Calculations with LAK in VASP 6.6.1, done for one candidate at a time, are used to find which of 11 crystals of space group Imm2 that contain oxygen has a lattice parameter b of 6.598 Å, within 0.060 Å. Known values of mean atomic mass for all candidates:

\begin{tabular}{lr}
\hline
candidate & mean atomic mass (u) \\
\hline
Zr2SiGeO8 & 34.3 \\
HfSiGeSnO8 & 43.8 \\
Hf2SiGeO8 & 48.8 \\
ZrTiPb2O6 & 64.9 \\
LaYAl2O6 & 37.8 \\
HfTiPb2O6 & 73.7 \\
SiGeSn2O8 & 38.8 \\
Ti2SiGeO8 & 27.0 \\
TiSnPb2O6 & 67.7 \\
BaSrPb2O6 & 73.5 \\
LaLuAl2O6 & 46.4 \\
\hline
\end{tabular}

In earlier results for crystals of space group Imm2 that contain oxygen, those with a higher mean atomic mass were mostly the ones with a larger lattice parameter b. This is used to pick the next candidate.

The search begins with TiSnPb2O6, which gives 8.072 Å.

Too high. Moving to a lower mean atomic mass, the next choice is LaYAl2O6 (37.8 u), which yields 7.540 Å.

The next candidate, Ti2SiGeO8, has a lower mean atomic mass (27.0 u), as the last result was too high. It gives 6.329 Å.

According to a straight line through the last two results, the target corresponds to a mean atomic mass near 29.4 u. Zr2SiGeO8, whose mean atomic mass of 34.3 u is closest among those left, yields 6.569 Å.

The target of 6.598 Å is met within the tolerance by this crystal, and no further candidates are needed.